We look for the biaxial strain in the (100) plane at which MnCr2O4 (I4_1md) has a density of 4.97 g/cm³ (to within 0.01 g/cm³), using PBEsol in VASP. Runs can be performed at -1.5, 0, +1.5 and +3 %, but not at any intermediate setting.

Starting at 0 %, we obtain 5.12 g/cm³. The result so far is too high. Since stretching a crystal usually lowers its density, we move to +3 %, which gives 4.97 g/cm³. The result falls within the tolerance, and no further runs are needed.